# Search among crystals of space group Cm for a crystal with the wanted minimum direct gap

The goal is a minimum direct gap of 0.51 eV, with a tolerance of 0.10 eV. We go through 8 crystals of space group Cm one at a time and calculate the minimum direct gap with PW91 in VASP. All calculations use structures relaxed beforehand with PBE. The following table gives the mean atomic mass of the candidates, known before the search.

```
candidate	mean atomic mass (u)
Y2TaAsO8	46.81
GePb4Te2Se3	139.35
Ga3AlAs4	66.98
CdPb4Te2Se3	143.33
Mg2ZnSi3N6	23.52
AlGa3B2P6	36.97
Al3InO6	29.18
SnPb4Te2Se3	143.96
```

Earlier results for crystals of space group Cm show that those with a higher mean atomic mass mostly have a smaller minimum direct gap. This guides the choice of the next candidate.

1. For the first candidate, Al3InO6, the calculation yields a minimum direct gap of 3.34 eV.
2. The result lies above the target. We move to a higher mean atomic mass and take SnPb4Te2Se3 (143.96 u), which yields 0.40 eV.
3. The last two results suggest, by a linear estimate, a mean atomic mass of about 139.67 u, so the next candidate is GePb4Te2Se3 (139.35 u). Its result is 0.47 eV.

This crystal matches the target of 0.51 eV, so no further candidate is needed.